At which pressure does Zr2Fe2AsI (R3m) have a mean nearest-neighbour distance of 2.4889 Å? A deviation of up to 0.0020 Å is accepted. The search uses MACE-MPA-0 calculations run in MACE. No runs can be made at settings other than 0, 2.5, 5 and 10 GPa.

The search starts at 0 GPa. The result is 2.5158 Å. Status: the value is too high. Known relation: pressure usually brings the atoms closer together. Next setting: 5 GPa. Result: 2.4891 Å. This lies within the tolerance. The search ends after two runs.